Selecting among crystals of four elements a crystal with a chosen maximum zone-centre phonon frequency without LO shift

Here we search 9 crystals of four elements for one with a maximum zone-centre phonon frequency without LO shift of 589 cm⁻¹, accepting a deviation of 30 cm⁻¹. The calculations, made one candidate at a time, use MACE-MPA-0+D3(BJ) in MACE 0.3.16. Before we begin, it is helpful to see the volume per atom of each candidate. The values in the table come from earlier calculations.

```
candidate   structure  volume per atom (Å³)
Ga4Te2SeS          Pm                 26.13
ScHf2AlO7          C2                 12.46
GePbCO           P3m1                 15.74
Al2GaInSb4       Pmm2                 30.16
GaB3PN3          Pmm2                 12.03
Mn2CuAsSe4         Cm                 22.67
SrTiAl2O6       I-42m                  9.98
ScZnAlO4         Imma                 10.81
LiH3CS3        Pna2_1                 17.14
```

It helps to know a trend seen in earlier results for crystals of four elements: a larger volume per atom usually comes with a lower maximum zone-centre phonon frequency without LO shift. We rely on this trend when picking candidates.

Our starting candidate is GePbCO, whose maximum zone-centre phonon frequency without LO shift is found to be 502 cm⁻¹. We are below the target, so we look for a smaller volume per atom. The choice falls on GaB3PN3, with 12.03 Å³, which gives 1100 cm⁻¹. The result lies above the target. We therefore turn to ScHf2AlO7, which has a larger volume per atom of 12.46 Å³, and obtain 802 cm⁻¹. At this point the search has no crystal to propose. With 589 cm⁻¹ as the goal, the results so far and the rule we followed indicate a volume per atom between 12.46 Å³ and 15.74 Å³ for the wanted crystal. None of the remaining candidates has a value in that range. For reference, the closest result was that of GePbCO, at 502 cm⁻¹.